Finding the pressure at which VSi5C6 (P-4m2) reaches a target change in volume per atom

I looked for the pressure that brings the change in volume per atom of VSi5C6 (P-4m2) to -4.30 %, within 0.20 %, using PET-OMat-S in UPET 0.3.1 and trying one setting after another. Bear in mind that the calculations can be set up at 2.5, 5, 7.5 and 10 GPa and at no other settings.

At 7.5 GPa, the first calculation came out at -3.39 %. Since the result was too high and one point alone gives no direction, I added a run at 2.5 GPa, which came out at -1.20 %. A straight line through the last two runs reaches the target at about 9.6 GPa, and the nearest setting available is 10 GPa, which gave -4.39 %. Since this lies within the tolerance, the search was complete after three runs.